The search covers 13 crystals that contain sulfur. Target: a minimum direct gap of 1.69 eV, within 0.05 eV. Each candidate is calculated in turn, with HSE06 in the unnamed code. The geometries are r2SCAN+D3(BJ)-relaxed.

For every candidate, the mean atomic mass is already known:

```
candidate      structure  mean atomic mass (u)
AlGa2In3Se3S3         Cm                    70
AlGa2Tl3Se3S3         Cm                    93
GaTlSeS            P-6m2                    96
PtS2           CdI2 type                    86
WMoS4              P-3m1                    68
Li3AlGa2Se3S3         Cm                    43
Au2SO4              Fddd                    70
GaInSeS            P-6m2                    74
HfSeS               P2/m                    97
BiSbTe2S             R3m                   124
GaHgSeS            P-6m2                    95
SnSeS               P2/m                    77
ZrSeS               P2/m                    67
```

The choice is guided by earlier results for crystals that contain sulfur. There, a higher mean atomic mass usually means a smaller minimum direct gap.

Candidate one is AlGa2Tl3Se3S3. Result: 0.93 eV.

That is too low. The next candidate has a lower mean atomic mass: WMoS4, at 68 u. It gives 1.95 eV.

A straight line through the last two results points to a mean atomic mass of roughly 74 u. Among those left, GaInSeS is nearest with 74 u. Its result is 1.62 eV.

Too low. AlGa2In3Se3S3, with a lower mean atomic mass of 70 u, comes next. It yields 1.68 eV.

This is the crystal sought. The search ends.